Among 12 crystals of four elements, which one reaches a band gap of 4.5 eV, within 0.2 eV? We calculate the band gap with PBE0 in VASP, candidate by candidate. Before these calculations, all structures had been relaxed with r2SCAN.

The table gives the known mean atomic mass of each candidate:

<table>
<tr><th>candidate</th><th>mean atomic mass (u)</th></tr>
<tr><td>BaSn2PbO6 (P4/mmm)</td><td>67.8</td></tr>
<tr><td>CdHgSeS (P222_1)</td><td>106.0</td></tr>
<tr><td>Ba3HfTiO7 (I4mm)</td><td>62.5</td></tr>
<tr><td>TiSnPb2O6 (P4/mmm)</td><td>67.7</td></tr>
<tr><td>ZrHfTi2O8 (I-4)</td><td>41.1</td></tr>
<tr><td>TiSiGeO6 (P2)</td><td>27.2</td></tr>
<tr><td>Y2ScGaO6 (R3)</td><td>38.8</td></tr>
<tr><td>Ca2TaBiO6 (P2_1/c)</td><td>56.6</td></tr>
<tr><td>Al2GaInP4 (Pm)</td><td>45.3</td></tr>
<tr><td>AlIn5WO12 (P1)</td><td>51.4</td></tr>
<tr><td>Sr2VInO6 (Fm-3m)</td><td>43.7</td></tr>
<tr><td>MgHgTeSe (Pmm2)</td><td>107.9</td></tr>
</table>

Earlier results on crystals of four elements help here. Where the mean atomic mass is higher, the band gap is mostly smaller. The next candidate is chosen on this basis.

The search begins with Ca2TaBiO6, which gives 1.7 eV.

The result is too low. TiSiGeO6 has a lower mean atomic mass, namely 27.2 u. It comes out at 6.8 eV.

Drawing a straight line through the last two results gives about 40.5 u for the mean atomic mass. Of those left, ZrHfTi2O8 (41.1 u) is nearest: 5.5 eV.

The linear estimate from the last two results is a mean atomic mass of about 51.8 u. Among the remaining candidates, AlIn5WO12 is nearest, with 51.4 u. The result is 4.6 eV.

This crystal is the one sought. The search took four runs.